The search is for a crystal among 15 crystals of three elements whose linear thermal expansion coefficient at 300 K is 6.8 ×10⁻⁶/K, within 1.0 ×10⁻⁶/K. Candidates are calculated one at a time with PET-OMAD-S in UPET. Previous calculations provide the shear modulus for all candidates.

| candidate | structure | shear modulus (GPa) |
|---|---|---|
| K2PtCl4 | P4/mmm | 8.7 |
| Al3InSb4 | P-43m | 26.4 |
| ZrHfN2 | P-6m2 | 149.3 |
| BaSrCl4 | P4/mmm | 11.7 |
| GaIn2Sb3 | P3m1 | 21.9 |
| HfTaB4 | Pmmm | 202.8 |
| Mg4AuRh3 | Im-3m | 52.9 |
| MgScAu2 | Heusler | 38.5 |
| HfTa3C4 | P4/mmm | 161.8 |
| Ca3GeN | Pm-3m | 42.7 |
| Al6AsN5 | P31m | 88.5 |
| Al2GaAs3 | I-4m2 | 36.6 |
| LiAg3Br4 | Pm-3m | 10.8 |
| HfTaN2 | P-3m1 | 152.8 |
| Zn2CdO3 | I-4m2 | 28.7 |

Previous results for crystals of three elements show shear modulus and linear thermal expansion coefficient at 300 K mostly moving in opposite directions, those with a higher shear modulus having a smaller linear thermal expansion coefficient at 300 K. This guides the selection.

First, BaSrCl4 is calculated. Its linear thermal expansion coefficient at 300 K comes out as 26.3 ×10⁻⁶/K. The result is too high. The next candidate therefore has a higher shear modulus: ZrHfN2, at 149.3 GPa, which gives 8.1 ×10⁻⁶/K. A straight line through the last two results puts the target at a shear modulus of about 159.1 GPa. Among the crystals left, HfTa3C4 comes nearest, with 161.8 GPa, and it gives 5.4 ×10⁻⁶/K. A straight line through the last two results suggests a shear modulus near 155.3 GPa. HfTaN2, at 152.8 GPa, is the nearest remaining candidate and yields 7.4 ×10⁻⁶/K. This crystal is therefore the one sought, and the search ends.